The mean nearest-neighbour distance of Si5GeN8 (Pm) as a function of share of Si replaced by Sn: locating the target

This part of the work searches over share of Si replaced by Sn for Si5GeN8 (Pm) until its mean nearest-neighbour distance matches 1.745 Å to within 0.010 Å, using PBEsol calculations in VASP. Runs are only possible at 0, 20, 60, 80 and 100 %.

First up is the run at 60 %, which gives 1.835 Å.

Too high so far. To see which way the value moves, we ran a second point at 100 % and got 1.978 Å.

From the last two points, a straight line hits the target at roughly 35 %. The closest setting on offer is 20 %, with a result of 1.770 Å.

Since the last step was in the right direction but too short, we pushed on to 0 %, which gives 1.742 Å.

That is within the tolerance, so the search ends here after four runs.

If we interpolate between the runs, a value of exactly 1.745 Å corresponds to about 2.1 %.